**Screening crystals that contain oxygen by density**

Target: a density of 4.99 g/cm³, within 0.10 g/cm³. Candidates: 15 crystals that contain oxygen. Method: MACE-MPA-0 in MACE, one candidate per run. Each candidate's mean atomic mass is known in advance and listed below.

```
candidate               mean atomic mass (u)
YScGa2O6 (R3)                             37
Ba4ZrTiSn2O12 (I4/mmm)                    56
KLaTi2O6 (P4/mmm)                         37
TiVO4 (Pc)                                27
ZrTiO4 (Pc)                               34
SiGe3O8 (Immm)                            31
NiPdH4S2O10 (P-1)                         22
LaYTa2O8 (P2)                             60
LaLuY2O6 (Cm)                             59
InAgW2O8 (P2/c)                           60
La2LuYO6 (P3m1)                           64
Ba2ZnHgO4 (P4/mmm)                        76
Ca2ZrHfO6 (R3m)                           45
Ba2Al3InO8 (P3)                           43
Ba2ZnOsO6 (Fm-3m)                         63
```

Earlier results for crystals that contain oxygen show that a higher mean atomic mass mostly goes with a higher density. This guides the choice.

For LaLuY2O6, the first candidate, the density comes out as 6.80 g/cm³. Too high, so the search moves to a lower mean atomic mass and takes YScGa2O6 (37 u), which yields 5.26 g/cm³. The last two results, joined by a straight line, place the target at a mean atomic mass of about 33 u. ZrTiO4, at 34 u, is nearest and gives 4.94 g/cm³. The search ends here. This crystal meets the target of 4.99 g/cm³.